The aim is to find, among 14 crystals that contain tin, one with an elastic constant C12 of 94 GPa, to within 3 GPa. Candidates are calculated one after another with rigid-ion Morse, using LAMMPS. For each candidate, the volume per atom is already available from earlier work. The table lists them.

| candidate | volume per atom (Å³) |
|---|---|
| Ba2CaSn3O9 (P-3m1) | 13.7 |
| GeSnO4 (F-43m) | 24.7 |
| Mg4SiSnO8 (I-4) | 12.7 |
| Sr2ZrSnO6 (Fm-3m) | 13.9 |
| Ba2SnO4 (I4/mmm) | 16.4 |
| BaAl2SnO6 (P4/mmm) | 10.7 |
| GeSn3O8 (R-3) | 10.5 |
| LiAlSn2O6 (R3) | 10.6 |
| AlCuSn2O6 (R3) | 10.4 |
| CaZnSn2O6 (R3) | 12.3 |
| ZnSnO3 (R32) | 11.1 |
| Ba2TiSnO6 (Fm-3m) | 13.4 |
| Mg4SiSnO8 (F-43m) | 10.8 |
| Ba3Ti2SnO9 (P4/mmm) | 13.2 |

The choice is guided by a trend seen earlier for crystals that contain tin. Those with a larger volume per atom mostly show a lower elastic constant C12.

The first candidate is CaZnSn2O6, with an elastic constant C12 of 116 GPa. The result is too high. We move to a crystal with a larger volume per atom, Sr2ZrSnO6 (13.9 Å³), which gives 85 GPa. Through the last two results a straight line suggests a volume per atom near 13.4 Å³. Ba2TiSnO6, at 13.4 Å³, is the nearest of the remaining candidates and gives 118 GPa. That is above the target, so the next candidate has a larger volume per atom: Ba2CaSn3O9, at 13.7 Å³. It gives 94 GPa. That matches the target 94 GPa within the tolerance, and the search ends after four runs.